Here the goal is a volume per atom of 17.450 Å³ for WMoS4 (Pm), to within 0.030 Å³, by adjusting the biaxial strain in the (001) plane. I did the calculations with PBE+D3(BJ) in GPAW. My runs are limited to 0, +0.75, +1.5 and +2.25 %, with nothing in between.

I started at 0 % and got 17.265 Å³. The result so far is too low, and stretching a crystal usually gives it more volume. That points to +0.75 %, and the run there gave 17.457 Å³. That meets the target within the tolerance, after two runs.